Finding the biaxial strain in the (0001) plane that gives Hg2TeS (P3m1) a target mean nearest-neighbour distance

Goal: a mean nearest-neighbour distance of 2.669 Å (tolerance 0.002 Å) for Hg2TeS (P3m1), by adjusting the biaxial strain in the (0001) plane. Method: PET-MAD-S 1.6 in UPET 0.3.1. My runs are restricted to a fixed set of settings, namely -2, -1, 0, +1 and +2 %.

At +2 %, the first result was 2.676 Å. The last value was too high. Because stretching a crystal usually moves its atoms apart, I chose +1 % for the next run, and it gave 2.668 Å. The result lies within the tolerance of the target, so no further runs are needed. The exact target of 2.669 Å corresponds to roughly +1.12 %, interpolated between the runs.